This memo reports a search for the biaxial strain in the (0001) plane at which Li8HfO6 (R-3) has a volume per atom of 8.756 Å³, to within 0.030 Å³. All runs use PBEsol in Quantum ESPRESSO. Runs are available only at -1.5, 0, +1.5 and +3 %.

Starting at -1.5 % yields 8.567 Å³.

So far the value is too low, and stretching a crystal usually gives it more volume. On that basis 0 % is next. Outcome: 8.750 Å³. That is within tolerance of the target, so the search stops here.